This search goes through 12 films with (001) faces to find one with a density of states near the Fermi level of 0.867 states/eV per atom, within 0.050 states/eV per atom. The density of states near the Fermi level is calculated with PBEsol in Quantum ESPRESSO 7.5, one candidate at a time.

Since the mean nearest-neighbour distance of each candidate was calculated earlier, we can list it right away:

| candidate | crystal structure | film | mean nearest-neighbour distance (Å) |
|---|---|---|---|
| HfC(001) | rock salt | 11.5 Å | 2.26 |
| ScN(001) | rock salt | 13.4 Å | 2.19 |
| Ti3CN2(001) | Immm | 13.5 Å | 2.07 |
| ZrN(001) | rock salt | 6.8 Å | 2.21 |
| Hf2Au(001) | – | 12 Å, Hf at the surface | 2.92 |
| BaPtSi(001) | P2_13 | 13.3 Å | 2.59 |
| FeNi(001) | – | 9 Å, Fe at the surface | 2.43 |
| Ta2B(001) | Pbcn | 8.4 Å | 2.21 |
| CaYSi2(001) | – | 8 Å, Y at the surface | 2.73 |
| Y(001) | fcc | 7.5 Å | 3.43 |
| CaSi(001) | Cmcm | 3.9 Å | 2.65 |
| Nb3Zn2(001) | – | 8 Å, Zn at the surface | 2.78 |

Here a trend helps: among films with (001) faces, a larger mean nearest-neighbour distance mostly goes with a higher density of states near the Fermi level, according to earlier results. This guides which candidate to try next.

The first candidate is Hf2Au(001), and its density of states near the Fermi level comes out as 1.391 states/eV per atom.

That is too high, so next is a crystal with a smaller mean nearest-neighbour distance: BaPtSi(001), at 2.59 Å. It gives 0.449 states/eV per atom.

Using a straight line through the two latest results, the estimate is a mean nearest-neighbour distance of about 2.74 Å. Of the candidates left, CaYSi2(001) (2.73 Å) is closest, and its result is 0.484 states/eV per atom.

That falls short, so the next candidate is Nb3Zn2(001), with a larger mean nearest-neighbour distance of 2.78 Å. Its result is 1.006 states/eV per atom.

So far the search has not found a match. From the results and the rule that guided the search, the crystal we want should have a mean nearest-neighbour distance between 2.73 Å and 2.78 Å, yet none of the remaining candidates falls in that range. The closest result came from Nb3Zn2(001), with 1.006 states/eV per atom.